Target: a maximum atomic spin moment of 2.850 μB for Mn4Ni3Pd (Im-3m), within 0.010 μB. Parameter: pressure. Method: LDA in Quantum ESPRESSO. Settings other than 0, 4, 8 and 12 GPa cannot be run.

A first calculation at 0 GPa yields 3.054 μB. Because the first run was made at an end setting and gave a value above the target, the search can continue on one side only. The next run uses 8 GPa and gives 2.914 μB. A straight line through the last two runs reaches the target at about 11.7 GPa. The nearest available setting is 12 GPa, which gives 2.850 μB. The result is within the tolerance, so no further runs are needed. Total: three runs.

The table below gives the complete sequence of runs.

| pressure (GPa) | max. spin moment of an atom (μB) |
|---|---|
| 0 | 3.054 |
| 8 | 2.914 |
| 12 | 2.850 |